We search 9 crystals of three elements for a mean nearest-neighbour distance of 1.957 Å, within 0.030 Å, with one SCAN0 calculation in VASP per candidate. The known mean atomic mass of the candidates is as follows:

<table>
<tr><th>candidate</th><th>structure</th><th>mean atomic mass (u)</th></tr>
<tr><td>CdGeAs2</td><td>I-42d</td><td>83.7</td></tr>
<tr><td>LiAgTe</td><td>half-Heusler</td><td>80.8</td></tr>
<tr><td>CdGeP2</td><td>I-42d</td><td>61.7</td></tr>
<tr><td>LaCuO2</td><td>R-3m</td><td>58.6</td></tr>
<tr><td>CdGeN2</td><td>I-42d</td><td>53.3</td></tr>
<tr><td>ZnAl2Te4</td><td>P-42m</td><td>90.0</td></tr>
<tr><td>Li2SnTe3</td><td>Imm2</td><td>85.9</td></tr>
<tr><td>Al2CdTe4</td><td>P-42m</td><td>96.7</td></tr>
<tr><td>LiPbBr3</td><td>cubic perovskite</td><td>90.8</td></tr>
</table>

Since earlier results for crystals of three elements show that a higher mean atomic mass mostly goes with a larger mean nearest-neighbour distance, the choice follows this trend.

We start with Li2SnTe3, whose mean nearest-neighbour distance comes out as 2.719 Å. The value exceeds the target, so LaCuO2, with a lower mean atomic mass of 58.6 u, comes next and gives 1.957 Å. It is thus the crystal sought, identified after two runs.